## Ca2TiSiO6 (Fm-3m): mean nearest-neighbour distance against biaxial strain in the (001) plane

At which biaxial strain in the (001) plane does the mean nearest-neighbour distance of Ca2TiSiO6 (Fm-3m) reach 1.9837 Å, within 0.0008 Å? Calculations with PET-OMat-S in UPET answer this. The settings available for runs are 0, +1.5, +3 and +4.5 %, and no others.

A run at 0 % comes first. It gives 1.9796 Å.

The current value is too low. The next setting follows from physics, because stretching a crystal usually moves its atoms apart. We choose +3 %. It yields 1.9893 Å.

Drawing a straight line through the last two results gives about +1.3 %. The nearest setting we can use is +1.5 %. There the value is 1.9839 Å.

This result meets the target. The search stops after three runs.